This section searches 12 crystals of space group Imm2 for a minimum optical phonon frequency of 52 cm⁻¹, with a tolerance of 6 cm⁻¹. The minimum optical phonon frequency of each candidate is computed in turn with VASP at the PBE level.

Known values of mean atomic mass for each candidate are given in the table.

```
candidate    mean atomic mass (u)
In3SbP2                      88.0
Ga2InSb3                    103.3
AlGa2N3                      34.7
Ga2BAs3                      62.5
Si8GeC                       30.9
NaLiC2                       13.5
Zn4HgTeSe4                   90.6
Al3Ga2As2P3                  46.3
MgZn4Te4Se                   87.5
Zn3Cd2TeSe4                  86.4
AlIn2Sb2As                   95.8
AlGa4SbAs4                   72.7
```

For crystals of space group Imm2, earlier results indicate that the minimum optical phonon frequency is mostly lower when the mean atomic mass is higher. This rule guided the next choice.

1. Starting with Al3Ga2As2P3, the calculated minimum optical phonon frequency is 81 cm⁻¹.
2. The value is above the target, and AlGa4SbAs4, with a higher mean atomic mass of 72.7 u, is tried next. It gives 48 cm⁻¹.

The search ends here, as this crystal fits the target. In total, two runs were made.